For WMoTeSe3 (Cm), the effective hole mass depends on the strain along [001] under uniaxial stress. The aim is an effective hole mass of 1.06 mₑ, within 0.01 mₑ. We calculate it with GLLB-SC in GPAW. A prior relaxation with r2SCAN+rVV10 provided the crystal structures. Runs are possible at -1, 0, +1 and +2 %, and at no other setting.

We begin at 0 %. The result is 1.11 mₑ.

The result lies too high. A single run cannot tell us the direction. A second run at +2 % gives 1.06 mₑ. The result is close enough to 1.06 mₑ. The search is complete after two runs.